# Li3ClO (Pm-3m): setting the band gap by biaxial strain in the (111) plane

We look for the biaxial strain in the (111) plane that gives Li3ClO (Pm-3m) a band gap of 4.700 eV, to within 0.004 eV. Each run is a PBEsol calculation in VASP. Each run must use one of the listed settings. These are 0, +0.75, +1.5 and +2.25 %.

The search begins at 0 %, with a result of 4.747 eV.

At the end of the range, the first run gave a value that is too high. That leaves settings on one side only. Next is +1.5 %, which gives 4.697 eV.

This is within the tolerance. The search ends.